# A search by density of states near the Fermi level among crystals that contain phosphorus

Among 8 crystals that contain phosphorus, we look for one that reaches a density of states near the Fermi level of 0.275 states/eV per atom, within 0.010 states/eV per atom, calculating each candidate with PBE+SOC in SIESTA 5.4.2. Before these calculations, the crystal structures were relaxed with PBE. Each candidate comes with a known mean atomic mass, as listed below:

```
candidate           mean atomic mass (u)
Sr3Hg3As2P (P-6)                   116.2
AlBPN (Pm)                          20.7
Ca3Hg3As2P (P-6)                   100.3
GaBPN (Pm)                          31.4
Ba3Hg3As2P (P-6)                   132.7
Ni2PI (Cm)                          68.8
Hg2PBr (P3m1)                      128.0
Sc2AlGaP4 (P4/mmm)                  38.8
```

The choice follows a trend from earlier results for crystals that contain phosphorus: those with a higher mean atomic mass mostly have a higher density of states near the Fermi level.

We begin with Ca3Hg3As2P and obtain 0.391 states/eV per atom.

This is too high, so the next candidate has a lower mean atomic mass: Ni2PI, with 68.8 u. It gives 0.664 states/eV per atom.

The value for Ni2PI moves the wrong way. Clearly the mean atomic mass is not all that counts. A lower mean atomic mass should bring the value down, so we try GaBPN (31.4 u) and find 0.066 states/eV per atom.

From a straight line through the last two results, the target corresponds to a mean atomic mass of about 44.5 u. Of the crystals left, Sc2AlGaP4 (38.8 u) fits best and returns 0.272 states/eV per atom.

This crystal is therefore the one the search looks for.